Question: which thickness of a film with (11-20) faces gives TiMoN2 (P-6m2) a mean nearest-neighbour distance of 2.0468 Å, within 0.0020 Å? It is answered by runs with PBE in Quantum ESPRESSO. Runs can be done only at 4.3, 5.7, 7.2 and 8.6 Å.

Run one is made at 8.6 Å and gives 2.0767 Å.

At the outermost setting the value was already too high. The remaining settings therefore all lie on one side, and 5.7 Å comes next, giving 2.0470 Å. Here the result meets the target of 2.0468 Å within the tolerance, and the search is finished.